Target: a band gap of 4.116 eV for PbF2 (fluorite), within 0.006 eV. Variable: pressure. Method: LDA in FLEUR. Before these calculations, all structures had been relaxed with PBEsol. The available settings are limited to 0, 5, 10, 15 and 20 GPa.

The search begins at 0 GPa, with a result of 4.247 eV.

Run one sat at the edge of the available settings and came out too high. With one side left to search, 5 GPa is next. Result: 4.227 eV.

The value moved toward the target without reaching it, so the next run goes further, to 10 GPa. It gives 4.197 eV.

From a straight line through the two latest results, the target is expected near 23.5 GPa. At 20 GPa, the nearest setting available, the result is 4.119 eV.

The target was 4.116 eV. This result is within tolerance, and the search stops here.

All runs described above are listed below in the order performed.

```
pressure (GPa)  band gap (eV)
0                       4.247
5                       4.227
10                      4.197
20                      4.119
```